This section searches 10 crystals of the CsCl type that contain magnesium for a crystal with a maximum zone-centre phonon frequency without LO shift of 227.73 cm⁻¹, to within 4.00 cm⁻¹. Each candidate in turn is calculated in UPET 0.3.1 with PET-MAD-S 1.6. Already available for all candidates is the mean atomic mass, listed in the following table.

| candidate | mean atomic mass (u) |
|---|---|
| MgTl | 114 |
| MgNi | 41 |
| MgAu | 111 |
| SrMg | 56 |
| YMg | 57 |
| MgAg | 66 |
| MgZn | 45 |
| MgSc | 35 |
| MgPd | 65 |
| LuMg | 100 |

Among crystals of the CsCl type that contain magnesium, a higher mean atomic mass has mostly gone together with a lower maximum zone-centre phonon frequency without LO shift in earlier results, and the search makes use of this.

For MgAg, the first candidate, the calculation gives 205.71 cm⁻¹. Since the value falls short of the target, the search moves to SrMg, whose mean atomic mass of 56 u is lower. Its result is 167.10 cm⁻¹. The step to SrMg did not bring the value closer to the target, despite the rule of thumb. Evidently the mean atomic mass is not the only factor, and the search proceeds. Being too low, the value points to a lower mean atomic mass. Accordingly, MgSc (35 u) is calculated next, giving 274.43 cm⁻¹. The linear estimate from the last two results is a mean atomic mass of about 44 u. Closest to this among those left is MgZn at 45 u, giving 223.82 cm⁻¹. Here the target of 227.73 cm⁻¹ is met, and the crystal in question has been found after four runs.